Calculations with r2SCAN, run in VASP 6.6.1, are used to find the biaxial strain in the (001) plane at which Ga4BiAs3 (Pmm2) has a density of 6.066 g/cm³ to within 0.010 g/cm³. Calculations are restricted to -1.5, -0.75, 0, +0.75 and +1.5 %, with no values in between.

At 0 %, the first result is 5.957 g/cm³. With the result too low and given that stretching a crystal usually lowers its density, the search moves to -0.75 %: 6.010 g/cm³. By a linear estimate the target lies at about -1.54 %. The nearest setting is -1.5 %, and it returns 6.063 g/cm³. That meets the target of 6.066 g/cm³ within the tolerance, and the search stops after three runs.

For reference, the runs are tabulated here in the sequence in which they were made.

| strain (%) | density (g/cm³) |
|---|---|
| 0 | 5.957 |
| -0.75 | 6.010 |
| -1.5 | 6.063 |